### Which of the crystals that contain tungsten has the wanted mean nearest-neighbour distance

The task is to find, among 9 crystals that contain tungsten, a crystal with a mean nearest-neighbour distance of 1.8966 Å, to within 0.0300 Å. Each candidate is calculated separately with PET-MAD-S 1.6 in UPET. Below, the candidates are listed with their known mean atomic mass.

\begin{tabular}{lrr}
\hline
candidate & structure & mean atomic mass (u) \\
\hline
WMoO6 & P4/mmm & 47.0 \\
Nb2W2CN3 & Cmmm & 75.9 \\
TiW3 & P4/mmm & 149.8 \\
NbWC2 & Pmm2 & 75.2 \\
W3Mo & P2/m & 161.9 \\
TaWN2 & Imm2 & 98.2 \\
Sr2WMoO8 & I-4 & 48.6 \\
KWN2F & P4/mmm & 54.0 \\
AlW6SiC4 & P-6m2 & 100.5 \\
\hline
\end{tabular}

Earlier results for crystals that contain tungsten show that those with a higher mean atomic mass mostly have a larger mean nearest-neighbour distance. This guides the choice of the next candidate.

The search begins with NbWC2, which gives 2.2113 Å.

We need a lower value and therefore a lower mean atomic mass. The next candidate, WMoO6 (47.0 u), yields 1.8934 Å.

This crystal is the one that was looked for, and the search ends.